Finding the biaxial strain in the (111) plane that gives BaF2 (fluorite) a chosen volume per atom

This example asks at which biaxial strain in the (111) plane the volume per atom of BaF2 (fluorite) equals 18.99 Å³, to within 0.04 Å³. We answer it by calculations in GPAW with PBEsol. Calculations are available only at the following settings: -3, -2, -1 and 0 %.

A first run at 0 % yields 19.51 Å³. The value so far is too high. Since stretching a crystal usually gives it more volume, the next setting should lie on the side this indicates, so we try −1 %. It gives 19.31 Å³. From a straight line through the two most recent results, the target lies at about −2.6 %. So the next run is at −3 %, the nearest available setting. It gives 18.89 Å³. The target lies between the results at −3 % and −1 %, so the next run is at −2 %, between the two. It gives 19.10 Å³. Since −3 % and −2 % are adjacent settings and their results bracket 18.99 Å³ without either being close enough, no setting satisfies the target. The best we can do is −3 %, which gives 18.89 Å³. A straight line through the two results crosses the target near −2.5 %.